This entry records a search for the share of P replaced by As at which Cd2SiGeP4 (I-4) has a band gap of 0.561 eV, to within 0.060 eV. All runs use PBEsol in CP2K. No settings other than 0, 25, 50, 75 and 100 % could be computed in this series.

The first run, at 75 %, gave 0.264 eV. The value falls short of the target, and one run alone does not indicate the direction. A second run at 50 % gave 0.585 eV. This result falls within the accepted tolerance around the target of 0.561 eV. No further setting was tested.